Calculations with vdW-DF-C09, carried out in SIESTA 5.4.2, are used to find the biaxial strain in the (001) plane that brings the mean nearest-neighbour distance of PbTiO3 (P4mm) to 2.0745 Å, within 0.0020 Å. The data cover the settings 0, +1.2, +2.4 and +3.6 % and no others.

A first calculation at 0 % returns 2.0446 Å. It is known that stretching a crystal usually moves its atoms apart. With the current value too low, the next run uses +1.2 % and yields 2.0573 Å. A straight line through the last two runs reaches the target at about +2.8 %. The nearest available setting is +2.4 %, which gives 2.0658 Å. On a straight line through the previous two results the target falls at about +3.6 %. Running at +3.6 %, the nearest setting, gives 2.0747 Å. Here the result is close enough to 2.0745 Å to fall within the tolerance, which ends the search.